Among 16 films with (010) faces, the one with an electron affinity of 3.69 eV, within 0.10 eV, was sought by calculating one candidate after another with HSE06@PBE in GPAW. The geometries were taken from an earlier relaxation with LDA. Earlier calculations give the band gap of every candidate, and these values are collected in the following table.

| candidate | crystal structure | film | band gap (eV) |
|---|---|---|---|
| La2S3(010) | Pnma | 6.1 Å | 3.0 |
| Ga2InAs3(010) | Imm2 | 18.3 Å | 1.2 |
| AlGa2In2As5(010) | Cm | 8.2 Å | 1.7 |
| Al2In2As3P(010) | Cm | 4.1 Å | 2.4 |
| HfO2(010) | P2_1/c | 10.3 Å | 3.2 |
| Si2Ge3Sn(010) | Imm2 | 12.0 Å, H-capped | 1.2 |
| HfSiO4(010) | Cmmm | 12.9 Å | 3.6 |
| HfSnS3(010) | Pnma | 5.5 Å | 2.5 |
| LiSbSe2(010) | Cm | 8.4 Å | 0.4 |
| K2PtS2(010) | Immm | 10.3 Å | 1.3 |
| PdPtSe2S2(010) | P2_1/c | 5.6 Å | 0.6 |
| CsPbBr3(010) | Pnma | 4.5 Å | 4.1 |
| SiGeSnN4(010) | P2_1/m | 4.7 Å | 1.1 |
| NbAlO4(010) | Cmmm | 6.5 Å | 4.9 |
| Os2P2NCl(010) | Pc | 5.6 Å | 0.7 |
| LaYO3(010) | P2_1/m | 5.6 Å | 3.8 |

Earlier results for films with (010) faces show that those with a larger band gap mostly have a smaller electron affinity, and this guided the choice of candidates.

PdPtSe2S2(010) is taken first, and its electron affinity comes to 5.01 eV. Being too high, the result leads to Al2In2As3P(010), a candidate with a larger band gap of 2.4 eV. Its calculation gives 3.41 eV. Being too low, the result leads to AlGa2In2As5(010), a candidate with a smaller band gap of 1.7 eV. Its calculation gives 3.71 eV. This is the crystal that was sought, and the search ends here.